# A crystal with a chosen band gap among crystals that contain phosphorus

Candidates from a set of 12 crystals that contain phosphorus are calculated one at a time with PBE0@PBE in GPAW, until one shows a band gap of 2.92 eV within 0.05 eV. Before these calculations, the crystal structures are relaxed with PBEsol.

The table below lists the mean atomic mass of each candidate, which is known beforehand.

```
candidate,structure,mean atomic mass (u)
AlGa3P4,P-43m,45
Cs2PNO6,Pm,41
Al6As5P,Cm,47
Al4Sb3P,P-43m,63
InP,wurtzite,73
AlGaSbP,R3m,62
Ga3As2P,P6_3mc,65
Si2P2O,Cmc2_1,27
Sn4P4IBr3,P1,80
AlGa3In2P6,Cm,54
GaBP2,P-4m2,36
Al5Sb2As2P,Cm,56
```

The choice follows a trend from earlier results for crystals that contain phosphorus: those with a higher mean atomic mass mostly show a smaller band gap.

1. For InP, the first candidate, we obtain a band gap of 2.04 eV.
2. To bring the value up, we select AlGaSbP, whose mean atomic mass of 62 u is lower, and obtain 1.62 eV.
3. Contrary to the rule of thumb, AlGaSbP lands further from the target, which shows that mean atomic mass is not all that counts. The search goes on. Being below the target, this points to a crystal with a lower mean atomic mass, and Al6As5P, at 47 u, yields 2.73 eV.
4. The straight line through the last two results meets the target at a mean atomic mass of about 44 u, so AlGa3P4, with 45 u, comes next. It gives 2.89 eV.

This crystal therefore matches the target of 2.92 eV, and the search stops after four runs.